The question is which of 12 crystals of space group C2/m has a density of 7.40 g/cm³, within 0.40 g/cm³. The density is calculated with PET-OMat-S in UPET, one candidate at a time. The mean atomic mass of each candidate is already known and listed below.

```json
[
  {"candidate": "Y6ScGaN8", "mean atomic mass (u)": 47.51},
  {"candidate": "Ta4Co7Ag", "mean atomic mass (u)": 103.68},
  {"candidate": "NaZr2CoF11", "mean atomic mass (u)": 31.56},
  {"candidate": "Ga5InN6", "mean atomic mass (u)": 45.62},
  {"candidate": "NbAlO4", "mean atomic mass (u)": 30.65},
  {"candidate": "Ti3Cr2N5", "mean atomic mass (u)": 31.76},
  {"candidate": "W3MoSi8", "mean atomic mass (u)": 72.68},
  {"candidate": "Ta5Ag3", "mean atomic mass (u)": 153.55},
  {"candidate": "Al4Cu5Ir", "mean atomic mass (u)": 61.79},
  {"candidate": "Fe5Ni", "mean atomic mass (u)": 56.32},
  {"candidate": "W3MoSi6Ge2", "mean atomic mass (u)": 80.10},
  {"candidate": "LaTaPb2O6", "mean atomic mass (u)": 83.03}
]
```

Among crystals of space group C2/m, a higher mean atomic mass mostly goes with a higher density, according to earlier results. The search uses this trend to pick the next candidate.

Calculation starts with Y6ScGaN8, whose density comes out at 5.74 g/cm³. The next candidate, W3MoSi8, has a higher mean atomic mass of 72.68 u, chosen because the last result was too low. Its result is 8.84 g/cm³. Joining the last two points by a straight line gives about 60.99 u as the mean atomic mass for the target. Among those left, Al4Cu5Ir at 61.79 u is nearest, with a result of 7.31 g/cm³. This crystal meets the target of 7.40 g/cm³, so the search ends after three runs.